This search uses PBEsol in VASP to find the strain along [001] under uniaxial stress at which FeCo2 (C2/m) reaches a mean nearest-neighbour distance of 2.4167 Å within 0.0020 Å. The available settings are -1.5, -0.75, 0, +0.75 and +1.5 %. Any answer therefore has to be one of these values.

At +1.5 %, the starting point, the calculation yields 2.4439 Å.

The result so far is too high. Since stretching a crystal usually moves its atoms apart, the next setting should lie on the side that corrects this, so we ran 0 %, which gave 2.4316 Å.

A linear estimate from the last two runs puts the target at roughly -1.82 %. The nearest setting available is -1.5 %, and the run there yields 2.4021 Å.

Drawing a straight line through the last two results, we expect the target near -0.76 %. We take the closest setting we can, -0.75 %, and get 2.4181 Å.

That is close enough to the target of 2.4167 Å, and no further runs were needed. In total the search took four runs.